At which strain along [001] under uniaxial stress does the volume per atom of YSc2AlN4 (I4/mmm) reach 11.66 Å³, within 0.01 Å³? This is answered here by calculations with PBE in VASP. For reference, the available settings are -3.6, -2.4, -1.2 and 0 %, and no others.

A first run is made at 0 %. The result is 11.77 Å³. A value that is too high calls for a change of setting, and stretching a crystal usually gives it more volume. The next choice is -1.2 %, with a result of 11.71 Å³. The last two points define a straight line that meets the target at about -2.2 %. At -2.4 %, the closest available setting, the value is 11.66 Å³. The value is now close enough to 11.66 Å³, and the search ends after three runs.